The target is a mean nearest-neighbour distance of 2.3824 Å for CdSiAs2 (P3m1), with a tolerance of 0.0010 Å. The pressure is varied, and each setting is calculated with LDA in Quantum ESPRESSO 7.5. Only the values 0, 1, 2 and 3 GPa can be sampled in the calculations.

We start at 3 GPa. The result is 2.3632 Å.

The last value was too low. It is known that pressure usually brings the atoms closer together. This points to 1 GPa as the next setting. The run gave 2.3818 Å.

The value is within the tolerance. No further runs are needed. The search took two runs.